Mean nearest-neighbour distance of Al3Ga2As2P3 (R3m) as a function of biaxial strain in the (0001) plane

This section finds, by PBE calculations in VASP, the biaxial strain in the (0001) plane at which the mean nearest-neighbour distance of Al3Ga2As2P3 (R3m) comes within 0.0010 Å of 2.4024 Å. Calculations are available only at -1.5, -0.75, 0, +0.75 and +1.5 %.

The first run, at −1.5 %, gives 2.3960 Å. The result is too low. The next setting, 0 %, was taken on the side indicated by the fact that stretching a crystal usually moves its atoms apart. It gave 2.4070 Å. By a linear estimate from the two latest runs, the target lies at about −0.63 %. The run is made at −0.75 %, the nearest possible setting, and gives 2.4019 Å. This is within the tolerance of the target, and the search ends.